We search 8 crystals that contain tellurium for one with a density of 6.8 g/cm³, give or take 0.1 g/cm³, running N12-SX in VASP 6.6.1 for one candidate at a time. The mean atomic mass is already known for every candidate:

```json
[
  {"candidate": "KLiHgTe2", "structure": "I-4m2", "mean atomic mass (u)": 100.4},
  {"candidate": "ZnTe", "structure": "rock salt", "mean atomic mass (u)": 96.5},
  {"candidate": "BiTe", "structure": "rock salt", "mean atomic mass (u)": 168.3},
  {"candidate": "KLiMgTe2", "structure": "I-4m2", "mean atomic mass (u)": 65.1},
  {"candidate": "InTe", "structure": "rock salt", "mean atomic mass (u)": 121.2},
  {"candidate": "KLiCdTe2", "structure": "I-4m2", "mean atomic mass (u)": 82.7},
  {"candidate": "AlTe", "structure": "rock salt", "mean atomic mass (u)": 77.3},
  {"candidate": "KLiZnTe2", "structure": "I-4m2", "mean atomic mass (u)": 73.3}
]
```

For crystals that contain tellurium, earlier results link a higher mean atomic mass to a higher density in most cases. That guides which candidate comes next. We start with KLiHgTe2 and get 5.4 g/cm³. Below target, so a higher mean atomic mass is next: InTe (121.2 u) gives 6.8 g/cm³. That settles it. This crystal is the one sought, found after two runs.